The question is which of 11 crystals that contain barium has a formation energy of -1.604 eV/atom, within 0.100 eV/atom. I calculated the formation energy for one candidate at a time, with MACE-MPA-0 in MACE. The volume per atom of every candidate is already known from earlier calculations. I have listed them below.

| candidate | structure | volume per atom (Å³) |
|---|---|---|
| BaSrZrHfO6 | P4/mmm | 14.812 |
| Ba2Ca2HfTi3O12 | P-4 | 12.775 |
| BaBe2P2 | I4/mmm | 18.535 |
| BaTiTeO2 | I4mm | 19.124 |
| Ba3ZrHf2O9 | P4/mmm | 15.056 |
| Ba2Sn2SO5 | Pmmm | 16.722 |
| BaMg2Bi2 | P-3m1 | 34.647 |
| BaTiSO2 | P4/mmm | 16.407 |
| Ba2NbBiO6 | Amm2 | 17.291 |
| Ba2LaRuO6 | P-1 | 16.117 |
| Ba2Na3SrP3 | Amm2 | 27.608 |

The choice was guided by earlier results for crystals that contain barium. In those, a larger volume per atom mostly came with a higher formation energy.

The first candidate is Ba2LaRuO6. Its formation energy comes out as -2.521 eV/atom. The result is below the target. I moved to a crystal with a larger volume per atom, BaTiTeO2 with 19.124 Å³. It comes out at -2.136 eV/atom. The value is too low. Next came Ba2Na3SrP3, with a larger volume per atom of 27.608 Å³. That gives -0.794 eV/atom. I stopped the search after three runs without a match. We were aiming for -1.604 eV/atom. The results and the search rule put the wanted volume per atom between 19.124 Å³ and 27.608 Å³. No candidate left untried has a volume per atom in that window. The closest was BaTiTeO2, with -2.136 eV/atom.